We want the strain along [100] under uniaxial stress that brings the volume per atom of Sn (I4/mmm) to 26.108 Å³, with a tolerance of 0.003 Å³. To find it, we run calculations with PBEsol in the unnamed plane-wave code at several settings. The available settings are limited to -3.6, -2.4, -1.2 and 0 %.

We start at 0 %. The result is 26.242 Å³. The current value is too high, and stretching a crystal usually gives it more volume. Both together point to -1.2 % as the next setting. Running it gives 26.165 Å³. Using a linear estimate through the last two points gives about -2.1 %. The nearest setting is -2.4 %, and there the value is 26.116 Å³. That step helped but fell short. Going on to -3.6 % gives 26.109 Å³. That is close enough to the target of 26.108 Å³, and we can stop.